At which pressure does the density of Cs2LiSbI6 (Fm-3m) reach 5.351 g/cm³, within 0.060 g/cm³? We answer this with PBEsol calculations in the unnamed plane-wave code. The available settings are 0, 1.5, 3 and 6 GPa, and no others can be used for a run.

The starting run at 0 GPa comes out at 4.688 g/cm³.

At this point the value is too low. Recall that pressure raises the density. Following this, we move to 3 GPa, which gives 5.344 g/cm³.

Since this lies within the tolerance, we stop here.